We want to find the strain along [0001] under uniaxial stress at which the volume per atom of LiMg2 (P6_3/mmc) comes to 21.71 Å³, to within 0.03 Å³, and use PET-OMat-S calculations in UPET for this purpose. Runs exist for -2, -1, 0, +1 and +2 % and for no other settings, so the question has to be answered on this grid.

At 0 %, the starting point, the result is 21.56 Å³.
Our current result is too low. We know from physics that stretching a crystal usually gives it more volume. This points to +2 % as the next setting, and the calculation gives 21.91 Å³.
A linear estimate based on the last two runs places the target at roughly +0.9 %. At +1 %, the closest setting we can use, the result is 21.73 Å³.
With this value inside the tolerance, the search is complete after three runs.

Each run mentioned above appears in the table that follows, in the sequence in which it was carried out.

```
strain (%)  volume per atom (Å³)
0                          21.56
2                          21.91
1                          21.73
```